Find the pressure for which the volume per atom of InTe (rock salt) equals 28.624 Å³, within 0.100 Å³. The calculations use AM05 and run in SIESTA. A calculation is possible at 0, 1, 2 and 4 GPa, but at no other setting.

Start with 0 GPa. The calculation returns 29.754 Å³. We have a value that is too high. It is known that pressure lowers the volume per atom. This points to 1 GPa as the next setting. That run gives 29.142 Å³. A linear estimate from the last two runs gives about 1.8 GPa. The nearest available setting is 2 GPa. There we get 28.644 Å³. The result lies within the tolerance. We are done after three runs.

We now collect the runs in one table. They appear in the order in which they were made.

\begin{tabular}{lr}
\hline
pressure (GPa) & volume per atom (Å³) \\
\hline
0 & 29.754 \\
1 & 29.142 \\
2 & 28.644 \\
\hline
\end{tabular}